Searching films with (100) faces that contain fluorine for a target electron affinity

We look among 15 films with (100) faces that contain fluorine for one with an electron affinity of 1.61 eV, to within 0.20 eV. Each candidate is calculated separately with PBEsol in GPAW. The mean nearest-neighbour distances of the candidates, known from earlier calculations, are as follows:

| candidate | crystal structure | film | mean nearest-neighbour distance (Å) |
|---|---|---|---|
| SrAgSF(100) | P4/nmm | 8.1 Å | 2.4328 |
| Cd3Br4F2(100) | I4/mmm | 15.8 Å | 2.4124 |
| BaZnAsF(100) | P4/nmm | 8.4 Å | 2.5029 |
| PtF4(100) | Fdd2 | 13.9 Å | 1.9037 |
| SrCdSbF(100) | P4/nmm | 4.4 Å | 2.5659 |
| SrCa2F6(100) | I4/mmm | 5.9 Å | 2.3353 |
| CaHgF4(100) | Cmmm | 10.9 Å | 2.2351 |
| PbBrF(100) | P4/nmm | 4.1 Å | 2.5045 |
| PbClF(100) | P4/nmm | 10.2 Å | 2.5821 |
| AlFeF5(100) | Immm | 7.2 Å | 1.8123 |
| SrBrF(100) | P4/nmm | 10.4 Å | 2.6541 |
| ZnPbPF(100) | P4/nmm | 5.9 Å | 2.3841 |
| BaClF(100) | P4/nmm | 10.9 Å | 2.7481 |
| BaCdAsF(100) | P4/nmm | 13.1 Å | 2.6332 |
| SrZnAsF(100) | – | 8 Å, As at the surface | 2.4198 |

In earlier results for films with (100) faces that contain fluorine, candidates with a larger mean nearest-neighbour distance mostly showed a smaller electron affinity. That trend guides the selection here.

First up is Cd3Br4F2(100), with a calculated electron affinity of 5.29 eV. Too high. We move to a crystal with a larger mean nearest-neighbour distance, namely BaClF(100) (2.7481 Å), which gives 1.09 eV. According to a straight line through the two most recent results, the target corresponds to a mean nearest-neighbour distance of about 2.7065 Å. The candidate closest to this value is SrBrF(100), with 2.6541 Å, and it produces 1.56 eV. This is close enough to the target, and the search among the candidates ends here after three runs.